Among 11 crystals that contain tellurium, a crystal with a density of states near the Fermi level of 0.328 states/eV per atom, within 0.010 states/eV per atom, is sought. Calculations with LDA in VASP 6.6.1 are carried out for one candidate after another. The structures used here were obtained beforehand by relaxation with rev-vdW-DF2. The candidates are listed below together with their known mean atomic mass.

```
candidate   structure  mean atomic mass (u)
BeSnTeC           R3m                 66.83
Ti2Ge2Te5       P-3m1                 97.67
TiPbTe3           R3m                127.57
NbGe2AsTe5       P3m1                105.68
BeGeTeC           R3m                 55.31
Ga2Ge2Te5       P-3m1                102.52
TiBeTeC           R3m                 49.12
WSnTe4          P-6m2                135.49
ZrBeTeC           R3m                 59.96
ZrMoTe4         P-6m2                116.26
Pt2Te2SeS          Pm                126.07
```

In the earlier results for crystals that contain tellurium, the density of states near the Fermi level was mostly lower for crystals whose mean atomic mass is higher. This trend guided the order in which candidates were examined.

The first candidate is Ga2Ge2Te5, and its density of states near the Fermi level comes out as 0.389 states/eV per atom. A crystal with a higher mean atomic mass is required, as the last value is too high. ZrMoTe4, whose mean atomic mass is 116.26 u, yields 0.346 states/eV per atom. A straight line through the last two results puts the target at a mean atomic mass of about 122.01 u. Of the remaining candidates, Pt2Te2SeS comes closest with 126.07 u, and it gives 0.332 states/eV per atom. The target of 0.328 states/eV per atom is matched within the tolerance by this crystal, and the search was closed after three runs.